Strain along [0001] under uniaxial stress that gives Ti5Ga4 (P6_3/mcm) the wanted mean nearest-neighbour distance

The goal is a mean nearest-neighbour distance of 2.647 Å for Ti5Ga4 (P6_3/mcm), within 0.001 Å. The setting varied is the strain along [0001] under uniaxial stress. Calculations use r2SCAN in VASP. The available settings are limited to 0, +1, +2 and +3 %.

The first run is at 0 %. It gives 2.637 Å. The current value is too low. It is known that stretching a crystal usually moves its atoms apart. The search therefore moves to +2 %, which gives 2.647 Å. This meets the tolerance. The workflow ends the search.